The strain along [11-20] under uniaxial stress at which the volume per atom of InGaZnO4 (R3m) reaches 11.598 Å³, within 0.006 Å³, was determined from PBEsol calculations performed with VASP 6.6.1. Runs can be performed only at the settings -3, -2, -1 and 0 %, and no intermediate values are accessible.

A value of 11.710 Å³ resulted from the initial run at 0 %. The value obtained so far was too high. Since stretching a crystal usually gives it more volume, the search moved to -2 %, which gave 11.637 Å³. A linear estimate based on the last two results places the target near -3.1 %. The closest available setting is -3 %, at which 11.597 Å³ was obtained. The target of 11.598 Å³ is thus met within the tolerance, and the search was concluded after three runs.